### Adjustment of the minimum direct gap of BN (R3m) by number of layers

This entry records the search for the number of layers at which the minimum direct gap of BN (R3m) reaches 4.248 eV, within 0.020 eV. Each run is a rev-vdW-DF2 calculation performed in Quantum ESPRESSO. Calculations are available only at the following settings: 1, 2, 3 and 4 layers.

The initial setting is 2 layers, and the corresponding result is 4.547 eV. The value is too high, and one run alone does not indicate how the setting should change. A second calculation at 1 layer yields 4.723 eV. The last step moved the value away from the target, so the next run is made on the other side, at 4 layers. It gives 4.245 eV. The result is within the tolerance, so no further run is needed. In total, three runs were made.